# Tuning the density of Cu2AgPt (P2/m) by biaxial strain in the (001) plane

This brief looks for the biaxial strain in the (001) plane at which Cu2AgPt (P2/m) has a density of 12.67 g/cm³, to within 0.02 g/cm³. The calculations use PBEsol and are run with VASP. For reference, the available settings are -1, 0, +1 and +2 %, and no others.

The first run, at 0 %, gives 12.97 g/cm³. The current value is too high. From physics, stretching a crystal usually lowers its density, so the search steps to +1 %. This gives 12.82 g/cm³.

A linear estimate from the last two runs puts the target near +2.0 %. The closest setting that can be used is +2 %, and it gives 12.67 g/cm³. The result meets the target within the tolerance, which ends the search after three runs.